This example shows how to search 13 crystals that contain zirconium for a mean nearest-neighbour distance of 2.126 Å, to within 0.030 Å, by calculating the mean nearest-neighbour distance of one candidate at a time with revTPSS in VASP. The following table gives the mean atomic mass of each candidate. These values are already known.

```
candidate,mean atomic mass (u)
Zr2Au (I4/mmm),126.5
BaZr2PbO6 (Amm2),62.3
ZrSi3O8 (C2/m),25.3
ZrWN2 (P-6m2),75.8
Mg4ZrSi2SnN8 (P1),29.7
Zr3AlN (Cmcm),62.9
ZrCdN2 (R-3m),57.9
ZrTiSn2O6 (P4mm),47.3
ZrSiO4 (Cmmm),30.6
ZrO2 (rutile),41.1
ZrTiCN (P4/mmm),41.3
ZrC (P6_3/mmc),51.6
ZrHfTi2Si4Ge4 (C222),64.0
```

For crystals that contain zirconium, earlier results suggest that the mean nearest-neighbour distance is mostly larger where the mean atomic mass is higher. This is our guide in choosing the next candidate.

We begin with ZrTiCN, which gives a mean nearest-neighbour distance of 2.218 Å. Since the value is too high, we look for a lower mean atomic mass. ZrSiO4 has 30.6 u, and its result is 1.858 Å. Fitting a straight line to the last two results, we expect the target near a mean atomic mass of 38.6 u. We try ZrO2, the nearest remaining candidate at 41.1 u, and get 2.111 Å. That falls within the tolerance, so the search among the crystals is complete.